Finding the strain along [0001] under uniaxial stress at which the mean nearest-neighbour distance of Zn3Cd2Se2S3 (R3m) is 2.3974 Å, within 0.0010 Å, took several MACE-MPA-0+D3(BJ) calculations in MACE, which I describe below. Bear in mind that the calculations can be set up at -3, -1.5, 0, +1.5 and +3 % and at no other settings.

The first setting was 0 %, with a result of 2.3898 Å.

Since the value was too low and stretching a crystal usually moves its atoms apart, the sensible next step was +1.5 %. It gave 2.3977 Å.

Since this lies within the tolerance, the search was complete after two runs.